# Selecting a crystal by elastic constant C11 from a set of crystals of two elements

The task is to pick from 15 crystals of two elements the one whose elastic constant C11 comes within 10.0 GPa of 138.8 GPa. Calculations with vdW-DF-C09 in SIESTA are run for one candidate at a time. We start from what earlier calculations have already established, namely the mean nearest-neighbour distance of each candidate, given in the table that follows.

```
candidate,structure,mean nearest-neighbour distance (Å)
Li3Bi,Fm-3m,2.9089
TiO2,Pa-3,1.9820
Cd2Si,antifluorite,2.7695
BiSb,R3m,3.0299
TiS2,CdI2 type,2.4143
HfO2,I4_1/amd,2.0566
FeNi3,Cu3Au type,2.4693
PtTe2,CdI2 type,2.7210
SiSn,zinc blende,2.6183
ZrS2,CdI2 type,2.5578
PdSe2,Pa-3,2.5420
Li2Se,antifluorite,2.6000
HfS2,CdI2 type,2.5362
CaCl2,R-3m,2.7364
In2O,Pn-3m,2.2121
```

For crystals of two elements, earlier results indicate that mean nearest-neighbour distance and elastic constant C11 mostly run against each other. A larger mean nearest-neighbour distance tends to mean a smaller value of elastic constant C11, and we let this steer the search.

1. For CaCl2, our first candidate, the result is 51.0 GPa.
2. This is too low, so we turn to a crystal with a smaller mean nearest-neighbour distance: HfS2, whose mean nearest-neighbour distance is 2.5362 Å. It gives 153.1 GPa.
3. A linear estimate from the last two points places the target at a mean nearest-neighbour distance of roughly 2.5642 Å. We therefore take ZrS2 (2.5578 Å), the nearest of those left, and obtain 143.2 GPa.

With this result the search ends, since the crystal matches the target of 138.8 GPa.